The task was to find the thickness of a film with (110) faces that brought the ionisation energy of InSb (zinc blende) to 4.484 eV, within 0.010 eV. Calculations were done with PBEsol in GPAW. All structures had first been relaxed with r2SCAN. The available runs covered 4.7, 7, 9.4 and 11.7 Å and no other settings.

At 7 Å, the first result was 4.544 eV. The result exceeded the target. To find the direction, a second run followed at 11.7 Å, which gave 4.450 eV. The target lay between the results at 7 Å and 11.7 Å, so the next run was at 9.4 Å, between them. It gave 4.489 eV. This met the target of 4.484 eV within the tolerance after three runs in total.